Searching crystals of space group I4/mmm that contain cobalt for a chosen elastic constant C44

We want to find, among 10 crystals of space group I4/mmm that contain cobalt, a crystal whose elastic constant C44 is 39.9 GPa, allowing 3.0 GPa. The elastic constant C44 is calculated for one candidate after another with SevenNet-0 in SevenNet 0.13.0.

The table below gives the formation energy of the candidates, as found in earlier calculations.

\begin{tabular}{lr}
\hline
candidate & formation energy (eV/atom) \\
\hline
Fe2CoPt & -0.1243 \\
Co2NiPt & -0.0561 \\
ZrCo2Si6 & -0.4187 \\
CoNi8 & 0.0247 \\
CoCu8 & 0.0764 \\
Co2Au & 0.2316 \\
Al6CoNi2 & -0.4918 \\
Co2PdSi6 & -0.4207 \\
Al8Co & -0.1026 \\
TiAl8Co4 & -0.5376 \\
\hline
\end{tabular}

We are guided by earlier results for crystals of space group I4/mmm that contain cobalt, in which those with a higher formation energy mostly show a higher elastic constant C44. We start with Co2NiPt, which gives 77.4 GPa. That is too high, so we turn to a crystal with a lower formation energy: ZrCo2Si6, whose formation energy is -0.4187 eV/atom. It gives 54.2 GPa. The result exceeds the target. Next comes Al6CoNi2, with a lower formation energy of -0.4918 eV/atom, and it gives 38.5 GPa. This crystal satisfies the requirement, and we can stop after three runs.